## Selecting among films that contain arsenic by electron affinity

We search 11 films that contain arsenic for an electron affinity of 4.127 eV, allowing 0.040 eV. One candidate at a time is calculated with r2SCAN in GPAW.

From earlier calculations, the candidates have the following band gaps:

```
candidate	crystal structure	film	band gap (eV)
LiMgAs(110)	half-Heusler	8.8 Å	2.0
Ga3In2As5(010)	Cm	8.2 Å	1.4
Al2InSb2As(010)	Cm	4.4 Å	1.7
GaAlAs2(11-20)	R3m	12.2 Å	1.3
GaInAs2(11-20)	P3m1	4.1 Å	2.0
Ga6SbAs5(10-10)	P31m	12.1 Å	1.3
CuSiAsS(11-20)	R3m	7.5 Å	0.7
Al2SbAs(11-20)	R3m	10.5 Å	0.8
Ga2InAs3(010)	Imm2	18.7 Å	1.0
Al3SbAs2(110)	–	12 Å, Sb at the surface	0.7
ZnSiAsP(010)	Cc	7.7 Å	0.9
```

Among films that contain arsenic, a larger band gap mostly goes with a smaller electron affinity, as earlier results show. The search uses this to pick candidates.

Starting with Al2InSb2As(010), the electron affinity comes out as 3.647 eV.

Too low, so we move to a smaller band gap. For GaAlAs2(11-20), with 1.3 eV, the result is 4.122 eV.

That meets the tolerance. The search ends here after two runs.